With PBE in GPAW, the volume per atom of 10 crystals that contain yttrium is calculated in turn to find one within 0.400 Å³ of 22.206 Å³.

Known values of mean atomic mass for the candidates:

| candidate | structure | mean atomic mass (u) |
|---|---|---|
| Y2MgGe2 | P4/mbm | 69.5 |
| YCo5 | P6/mmm | 63.9 |
| LuY2B6 | R-3m | 46.4 |
| LuYBiSb | R3m | 148.7 |
| YCo2Si2 | I4/mmm | 52.6 |
| Y2AsPO8 | I-4m2 | 34.3 |
| Y4AlPd4Bi | P4/m | 101.7 |
| YS | rock salt | 60.5 |
| YAgSO | Pmm2 | 61.2 |
| YMn6Ge2Sn4 | P6/mmm | 79.9 |

Among crystals that contain yttrium, a higher mean atomic mass mostly goes with a larger volume per atom, according to earlier results. The search uses this.

For LuY2B6, the first candidate, the volume per atom is 11.776 Å³. The value is too low, so Y4AlPd4Bi is tried next for its higher mean atomic mass of 101.7 u. It gives 22.317 Å³. The search therefore ends here with the crystal sought.